The question is which of 12 crystals of three elements has a maximum zone-centre phonon frequency without LO shift of 200.0 cm⁻¹, within 20.0 cm⁻¹. I calculated candidates one at a time using MACE-MPA-0 in MACE.

This table gives the mean atomic mass of each candidate, known before the search.

<table>
<tr><th>candidate</th><th>structure</th><th>mean atomic mass (u)</th></tr>
<tr><td>Ti5NbN6</td><td>P-3m1</td><td>35</td></tr>
<tr><td>NaBiO2</td><td>C2/m</td><td>66</td></tr>
<tr><td>VBC2</td><td>R3m</td><td>21</td></tr>
<tr><td>Si4SnC5</td><td>I-4m2</td><td>29</td></tr>
<tr><td>CoIrSi4</td><td>P4/mmm</td><td>61</td></tr>
<tr><td>SiGe6O8</td><td>P6_3mc</td><td>39</td></tr>
<tr><td>GaIn3P4</td><td>Cmmm</td><td>67</td></tr>
<tr><td>Zn2TeS</td><td>P4/mmm</td><td>73</td></tr>
<tr><td>CrFeRh2</td><td>Pmmm</td><td>78</td></tr>
<tr><td>La4S3O3</td><td>P2/m</td><td>70</td></tr>
<tr><td>MnFe3Co2</td><td>P-3m1</td><td>57</td></tr>
<tr><td>ScInO3</td><td>R3</td><td>42</td></tr>
</table>

Among crystals of three elements, a higher mean atomic mass has mostly gone with a lower maximum zone-centre phonon frequency without LO shift in earlier results, so I let that guide which candidate to try.

First candidate: Ti5NbN6, with 567.4 cm⁻¹. Above the target, so I went to a higher mean atomic mass. GaIn3P4 (67 u) gives 265.6 cm⁻¹. By a straight line through the two latest results, the target lies near a mean atomic mass of 74 u. So next is Zn2TeS, at 73 u: 180.9 cm⁻¹. This crystal is the match, and the search is finished after three runs.